Share of P replaced by N as a handle on the lattice parameter b of Al3Ga2InP6 (Cm)

I looked for the share of P replaced by N that brings the lattice parameter b of Al3Ga2InP6 (Cm) to 3.200 Å, within 0.040 Å, using PBEsol in VASP. The calculations can only be done at 0, 16.7, 66.7, 83.3 and 100 %. Any answer has to come from that set.

The first run, at 0 %, gives 3.909 Å.
Since the first run used an extreme setting and its value was too high, the search can only move one way from there. The next run, with 66.7 %, gave 3.444 Å.
That was a step in the right direction but too small. At 83.3 %, further on, the result is 3.306 Å.
Drawing a straight line through the last two results puts the target at roughly 96 %. The closest available setting, 100 %, gives 3.192 Å.
This one is inside the tolerance, which ends the search.